Question: at which strain along [001] under uniaxial stress does the transverse strain of Zr2Hf3C5 (C2/m) reach -0.327 %, within 0.030 %? Calculations with PBE in VASP 6.6.1 answer it. Runs are possible only at the following settings: -1.6, -0.8, +0.8 and +1.6 %.

A first run at +0.8 % yields -0.169 %. So far the value is too high, and a crystal that is stretched in one direction usually shrinks across it. Hence the next run uses +1.6 %. Result: -0.331 %. This matches the target of -0.327 % within the tolerance, so the search ends after two runs.